For GaN (wurtzite), the minimum direct gap should reach 1.834 eV, give or take 0.020 eV. The setting varied is the biaxial strain in the (10-10) plane, and each run uses r2SCAN in VASP 6.6.1. Each crystal structure had first been relaxed with PBE, and these calculations build on that. Runs are available only at the following settings: 0, +0.8, +1.6 and +2.4 %.

At 0 %, the starting point, the result is 2.107 eV. Since the first value, taken at one end of the available settings, was too high, the remaining candidates all lie on a single side. Next comes +1.6 %, and it gives 1.833 eV. That falls within the tolerance, which completes the search in two runs. By interpolation between the runs, 1.834 eV exactly corresponds to about +1.594 %.